For Sb (bcc), the aim is to find the pressure at which the lattice parameter a comes to 3.6770 Å, within 0.0030 Å, using HSE06 calculations in VASP. Within this work, runs are possible at 0, 1, 2 and 4 GPa and at no other settings.

At 0 GPa, the first run yields 3.7358 Å.

It is known that pressure usually shortens the lattice parameters. With the present value too high, the next run therefore uses 2 GPa, which yields 3.7037 Å.

Linear estimation from the last two runs gives about 3.7 GPa. Of the available settings, 4 GPa lies nearest, and it yields 3.6751 Å.

This meets the target: at 4 GPa, the result is 3.6751 Å, reached after three runs.

In the table below, the runs described above appear in the order in which they were carried out.

```
pressure (GPa)   a (Å)
0               3.7358
2               3.7037
4               3.6751
```